Matching a set band gap within a group of crystals that contain lead

A band gap of 3.20 eV, within 0.10 eV, is sought among 14 crystals that contain lead. Candidates are calculated one after another with WC in SIESTA. Before the calculations, all structures were relaxed with PBEsol.

The mean atomic mass is already available for each candidate. It is shown in the table.

```json
[
  {"candidate": "ZrHfPb2O6", "structure": "I4mm", "mean atomic mass (u)": 78.01},
  {"candidate": "GeSnPb2C2", "structure": "Imm2", "mean atomic mass (u)": 104.96},
  {"candidate": "ZrSnPb2O6", "structure": "P4/mmm", "mean atomic mass (u)": 72.03},
  {"candidate": "NbPb2B", "structure": "R3m", "mean atomic mass (u)": 129.53},
  {"candidate": "PbS", "structure": "rock salt", "mean atomic mass (u)": 119.63},
  {"candidate": "SrHf2PbO6", "structure": "Pmm2", "mean atomic mass (u)": 74.78},
  {"candidate": "BaZr2PbO6", "structure": "P4/mmm", "mean atomic mass (u)": 62.30},
  {"candidate": "VPb2", "structure": "P6_222", "mean atomic mass (u)": 155.11},
  {"candidate": "FeHgPb2O4", "structure": "P4/mmm", "mean atomic mass (u)": 91.85},
  {"candidate": "MnPb2TeSe2", "structure": "P3m1", "mean atomic mass (u)": 125.81},
  {"candidate": "Mg4Pb4SeS7", "structure": "Cm", "mean atomic mass (u)": 76.84},
  {"candidate": "V2GePb", "structure": "Pmmm", "mean atomic mass (u)": 95.43},
  {"candidate": "HfPbO3", "structure": "P4mm", "mean atomic mass (u)": 86.74},
  {"candidate": "ZnPb2H6", "structure": "I4/mmm", "mean atomic mass (u)": 53.98}
]
```

The search was guided by earlier results for crystals that contain lead. In these, the band gap is mostly smaller where the mean atomic mass is higher.

First, NbPb2B is tried. It gives a band gap of 0.00 eV. The value is too low. The search moves to a lower mean atomic mass. BaZr2PbO6, with 62.30 u, gives 3.26 eV. This is the crystal that was looked for. No further crystals were checked.